For TiMoN2 (P-3m1), the aim is a maximum zone-centre phonon frequency without LO shift of 641 cm⁻¹ within 2 cm⁻¹. The pressure is varied, and each setting is calculated with PBEsol in VASP. Only the settings 0, 5, 10 and 15 GPa were available for the runs.

The first run, at 0 GPa, gives 623 cm⁻¹. With the first run at the extreme setting and its value too low, there is no room to move outward. The search proceeds with 5 GPa and obtains 640 cm⁻¹. The search is therefore complete after two runs.